Which of 10 crystals of space group P-43m has a maximum zone-centre phonon frequency without LO shift of 268 cm⁻¹, within 20 cm⁻¹? We calculate the maximum zone-centre phonon frequency without LO shift one candidate at a time with PBEsol in the unnamed plane-wave code.

Previously calculated bulk moduli of the candidates are given below.

```
candidate	bulk modulus (GPa)
Mg3Cu3As4	71.9
B4PN3	288.6
AlIn3N4	150.6
In4PN3	109.9
Sn5C3	89.6
TaCu3Se4	39.7
Ga4PN3	146.6
In7Au4Sn	70.6
Al4PN3	155.3
Ga4Sb3As	54.9
```

Guided by earlier results, in which crystals of space group P-43m with a higher bulk modulus mostly show a higher maximum zone-centre phonon frequency without LO shift, the search proceeds accordingly. We start with B4PN3, whose maximum zone-centre phonon frequency without LO shift comes out as 1161 cm⁻¹. Too high. A lower bulk modulus is needed, so In7Au4Sn (bulk modulus 70.6 GPa) is calculated, giving 149 cm⁻¹. A straight line through the last two results puts the target at a bulk modulus of about 96.2 GPa. Of the remaining candidates, Sn5C3 (89.6 GPa) comes nearest and gives 475 cm⁻¹. From a straight line through the last two points, the target lies at a bulk modulus near 77.5 GPa. We calculate Mg3Cu3As4 (71.9 GPa) and obtain 281 cm⁻¹. The search stops here: this is the crystal sought.